Target: an electron affinity of 3.645 eV, tolerance 0.050 eV, among 16 films with (100) faces that contain phosphorus. The calculations use r2SCAN in VASP and treat one candidate at a time.

Each candidate already has a calculated band gap. The values are these:

```
candidate,crystal structure,film,band gap (eV)
BeCdSn2P4(100),I-4,5.7 Å,1.16
Ga5AsP3N(100),Imm2,7.5 Å,0.76
AlGa4As4P(100),Imm2,6.0 Å,0.59
Al2BAsP2(100),Imm2,9.2 Å,1.17
Ga5As3P2(100),Imm2,5.9 Å,0.58
AlGa4P5(100),Imm2,7.8 Å,1.59
Al2AsP(100),Pmn2_1,7.9 Å,2.18
Ga3Sb2P(100),Imm2,6.2 Å,0.35
Al2PN(100),P-4m2,8.9 Å,0.96
In3AsP2(100),Imm2,6.3 Å,0.86
Ga5As4P(100),Imm2,6.0 Å,0.55
AlInP2(100),Pmn2_1,8.0 Å,2.25
Al5As3P2(100),I-4m2,4.0 Å,2.41
Al3As2P(100),I-4m2,10.0 Å,1.19
Ga3As2P(100),I-4m2,4.0 Å,1.89
PdP2(100),C2/c,5.9 Å,0.20
```

Earlier results for films with (100) faces that contain phosphorus show a trend: as the band gap grows, the electron affinity mostly falls. This trend steers the choice of the next candidate.

The first candidate is AlGa4P5(100), with an electron affinity of 4.110 eV.

The result exceeds the target. We move to a larger band gap and pick AlInP2(100) (2.25 eV), which gives 3.643 eV.

This crystal is the one the search looks for, and the search ends after two runs.